Target: a density of 5.13 g/cm³ for SrTiO3 (cubic perovskite), with a tolerance of 0.01 g/cm³. The setting to vary is the biaxial strain in the (001) plane, and the calculations use PBEsol in CP2K. Only the settings -1.6, -0.8, 0, +0.8 and +1.6 % are available, so the search is limited to these values.

We start at −0.8 % and get 5.18 g/cm³. The current value is too high. From physics, stretching a crystal usually lowers its density. That points us to 0 %, and the run gives 5.13 g/cm³. The value lies within the tolerance of the target, so no further runs are needed.